Calculations with PBE, carried out in the unnamed code, were used to determine the pressure at which the band gap of BeO (wurtzite) equals 7.68 eV within 0.02 eV. Results exist for the settings -2, -1, 0, 0.3, 0.7, 1.5, 3, 5 and 7.5 GPa only. Intermediate settings were not computed.

Starting at 0.3 GPa, the value obtained is 7.47 eV. This is below the target. Since one run does not show which direction to take, a second run is made at 0.7 GPa, giving 7.49 eV.

A straight line through the last two runs reaches the target at about 4.50 GPa. The nearest available setting is 5 GPa, which gives 7.69 eV. As the result falls within the tolerance, the search is complete.